For KLaSn2O6 (P4/mmm) we set out to find the strain along [001] under uniaxial stress at which its band gap reaches 1.44 eV, within 0.01 eV, by calculation with PBE+D3(BJ) in VASP. The structures used here were relaxed beforehand with PBEsol. The calculations could only be carried out at -2, -1, 0, +1 and +2 %, so the answer has to be read from these settings.

The first run, at +2 %, gave 1.38 eV. Since the first result was too low and had come from a setting at the edge of the range, every remaining candidate lay on a single side of it. The search moved to +1 %, and this run gave 1.44 eV. The result matches the target of 1.44 eV within the tolerance, and with two runs made the search was finished.